**Crystals of 5 elements with a desired effective hole mass**

The target is an effective hole mass of 3.06 mₑ within 0.08 mₑ. Candidates are 11 crystals of 5 elements, calculated successively with PBEsol in Quantum ESPRESSO. Previously calculated minimum direct gaps of the candidates are given below.

```
candidate       structure  minimum direct gap (eV)
Ba3TaGa3Si2O14       P321                    3.986
CsPbIBrCl            Pmmm                    1.284
KZn2BO3F2             R32                    3.860
SrHfTiPbO6           Pmm2                    2.896
LaTiAlPbO6       P4_2/mmc                    2.337
Al2Ga2SbAs2P         Aem2                    0.714
KCd2BO3F2             R32                    2.954
ZrSiGePbO8             P2                    1.623
CdHgSnSe2S2            C2                    0.745
Sc2GaInB2N6            C2                    1.910
SrTiSnPbO6         P4/mmm                    2.373
```

Among crystals of 5 elements, a larger minimum direct gap has mostly gone with a larger effective hole mass in earlier results, and this guides the search. The first candidate, CdHgSnSe2S2, gives 0.26 mₑ. Too low. A larger minimum direct gap is needed, so Ba3TaGa3Si2O14 (minimum direct gap 3.986 eV) is calculated, giving 3.03 mₑ. This is the crystal sought, found after two runs.